Goal: find which of 10 crystals that contain tellurium has a minimum direct gap of 0.905 eV, within 0.020 eV. We calculate the minimum direct gap one candidate at a time with LDA in GPAW 26.7.0. Before these calculations, another method, PBEsol, relaxes the crystal structures.

The table below gives the mean atomic mass, known in advance, for each candidate.

```
candidate   structure  mean atomic mass (u)
Zn2BeHgTe4         C2                106.35
ZnBeCdTe3        P3m1                 94.93
Pb8Te7S          Pmmm                161.43
MgGaInTe4         I-4                102.75
CdTeO4         Pmn2_1                 50.67
Zn3Te2S         I-4m2                 80.57
Zn3CdTe4        P-4m2                102.37
Cd3Te2Se        I-4m2                111.90
BaCuTeF        P4/nmm                 86.87
Zn3Te2Se        I-4m2                 88.39
```

Earlier results for crystals that contain tellurium show that those with a higher mean atomic mass mostly have a smaller minimum direct gap. This guides the choice of candidates.

The calculation for BaCuTeF, our first pick, gives 0.851 eV. Since the value is too low, we try Zn3Te2S, which has a lower mean atomic mass (80.57 u). Result: 0.918 eV. The result meets the target of 0.905 eV, so this crystal is the answer.